Searching crystals with the antifluorite structure for a crystal with a target maximum zone-centre phonon frequency without LO shift

This search looks through 10 crystals with the antifluorite structure for a maximum zone-centre phonon frequency without LO shift of 130 cm⁻¹, within 7 cm⁻¹. I ran LDA calculations in CP2K 2026.2 for one candidate after another.

The mean nearest-neighbour distance of each candidate is known from earlier calculations and is listed below.

| candidate | mean nearest-neighbour distance (Å) |
|---|---|
| Hg2Sn | 2.9503 |
| Al2Co | 2.4004 |
| Al2Mo | 2.5786 |
| Al2Cu | 2.4575 |
| Zn2Ge | 2.5417 |
| Ca2C | 2.6623 |
| Ag2Sn | 2.7499 |
| Sn2C | 2.6874 |
| In2Sn | 3.0445 |
| Cd2Ge | 2.7824 |

Among crystals with the antifluorite structure, earlier results indicate that a larger mean nearest-neighbour distance usually comes with a lower maximum zone-centre phonon frequency without LO shift. This tells me which candidate to try.

Starting candidate: Al2Co, result 334 cm⁻¹.

The result is above the target. Next came Hg2Sn, with a larger mean nearest-neighbour distance of 2.9503 Å, which gave 91 cm⁻¹.

To bring the value up, I picked Cd2Ge, with a smaller mean nearest-neighbour distance (2.7824 Å), and got 131 cm⁻¹.

That matches the target of 130 cm⁻¹ within the tolerance, so this is the crystal I was after.